The question is which of 15 crystals that contain tellurium has a mean nearest-neighbour distance of 2.258 Å, to within 0.030 Å. The mean nearest-neighbour distance is calculated for one candidate at a time with PBEsol in VASP.

Each candidate's mean atomic mass is already on hand and is given in the table below.

| candidate | mean atomic mass (u) |
|---|---|
| MgCd5Te6 (P3m1) | 112.7 |
| GeSnTe2 (R-3m) | 111.6 |
| Hg3Pb3TeSe2S3 (P31m) | 133.8 |
| ZnHg2Te3 (P3m1) | 141.6 |
| Nb3Ag2TeS6 (Amm2) | 67.9 |
| SnPbTeSe (P2/m) | 133.1 |
| CdPb3Te4 (Imma) | 155.6 |
| Fe2TeS3 (Pm) | 55.9 |
| Cr2TeSe (Amm2) | 77.6 |
| Cd3TeSeS (Cm) | 96.0 |
| Cs2TeCl6 (Fm-3m) | 67.3 |
| In2TeSe (Ima2) | 109.1 |
| TeSe (Cmcm) | 103.3 |
| LaAgTeO (P3m1) | 97.6 |
| ZrTeO5 (Amm2) | 42.7 |

Among crystals that contain tellurium, a higher mean atomic mass has mostly gone with a larger mean nearest-neighbour distance in earlier results. The search uses this as a guide.

First up is GeSnTe2, which gives 3.013 Å.

As the result is above the target, the next candidate should have a lower mean atomic mass. Fe2TeS3, at 55.9 u, comes out at 2.250 Å.

That matches the target of 2.258 Å. Search closed after two runs.